The aim is to find the share of O replaced by N at which Si2GeO6 (C2) has a gap between filled and empty levels of 3.08 eV, within 0.01 eV. The runs were made with HSE06@PBE in GPAW 26.7.0. The crystal structures had been relaxed with PBE before these calculations. Runs are possible at 0, 2.78, 4.17 and 16.67 %, and not at any setting in between.

Starting at 16.67 %, the calculation gives 2.65 eV. The first run used a setting at one end of the available range, and its result was too low. Only settings on one side of it remain, so the next run uses 2.78 %, which gives 3.11 eV. Drawing a straight line through the two latest points puts the target at roughly 3.7 %. At 4.17 %, the nearest available setting, the result is 3.08 eV. Since this falls within the tolerance, the search is complete after three runs.